Here is our question. Which of 10 films that contain arsenic has an electron affinity of 4.28 eV, within 0.04 eV? We calculate the electron affinity for one candidate at a time, using LDA in GPAW. All structures had been relaxed in advance. That relaxation used PBEsol, a different method. Earlier calculations give the band gap of each candidate. The table below lists these values.

| candidate | crystal structure | film | band gap (eV) |
|---|---|---|---|
| AlGaSbAs(11-20) | – | 8 Å, Sb at the surface | 0.4 |
| Al3B5As2N10(11-20) | – | 7 Å, As at the surface | 1.9 |
| In3Sb2As(100) | I-4m2 | 4.5 Å | 0.8 |
| Al2GaAs2P(11-20) | P3m1 | 5.9 Å | 0.3 |
| Ga5Sb4As(010) | Cm | 4.3 Å | 1.0 |
| Ga3SbAsP(11-20) | P3m1 | 4.1 Å | 1.4 |
| Ga2AsN(11-20) | P3m1 | 5.4 Å | 0.5 |
| Ga2In2SbAsN2(11-20) | – | 7 Å, Sb at the surface | 0.2 |
| Be5Sn5As4P6(110) | – | 10 Å, As at the surface | 0.2 |
| In2SbAs(11-20) | R3m | 8.9 Å | 0.7 |

Here is a useful pattern from earlier results. Among films that contain arsenic, the electron affinity is mostly smaller when the band gap is larger. This guides the search.

The search starts at Ga5Sb4As(010). There the electron affinity is 3.89 eV.

This result is too low. So we pick a crystal with a smaller band gap. We choose Ga2AsN(11-20), whose band gap is 0.5 eV. It gives 4.73 eV.

A straight line through the last two results puts the target at a band gap of about 0.8 eV. Of the remaining candidates, In3Sb2As(100) comes nearest (0.8 eV), and it gives 4.19 eV.

A linear estimate from the last two results places the target near a band gap of 0.8 eV. The closest remaining candidate is In2SbAs(11-20), at 0.7 eV, giving 4.27 eV.

That is a match. The crystal meets the target of 4.28 eV, and the search ends after four runs.